Finding a target Debye temperature within crystals of three elements

Here 14 crystals of three elements are searched for a Debye temperature of 446.6 K, within 10.0 K. PET-MAD-S 1.6 runs in UPET take them one after another. Below, the mean nearest-neighbour distance of each candidate, taken from earlier calculations.

```
candidate,mean nearest-neighbour distance (Å)
Sc8TeSe7 (C2/m),2.718
CdZnS2 (Pmc2_1),2.387
TaSbO5 (Pm),1.920
InB3As4 (P-43m),2.204
In3Sb2P (I-4m2),2.711
WSiAs (P4/nmm),2.565
CaLa2Se4 (I-42d),2.993
Pb3Se2S (P-3m1),3.043
Al4SbAs3 (Pmm2),2.491
Ga6Bi5Sb (Cm),2.724
Ga5InSb6 (P3m1),2.668
PtRhMo6 (P4/mmm),2.775
ZnCdSe2 (P3m1),2.507
GaAl3As4 (P-43m),2.458
```

For crystals of three elements, a larger mean nearest-neighbour distance has mostly come with a lower Debye temperature in earlier results, and the choice uses this.

First up: PtRhMo6. Result: 300.9 K.

To bring the value up, the next candidate has a smaller mean nearest-neighbour distance: InB3As4 (2.204 Å). It returns 444.4 K.

This is the crystal that was looked for.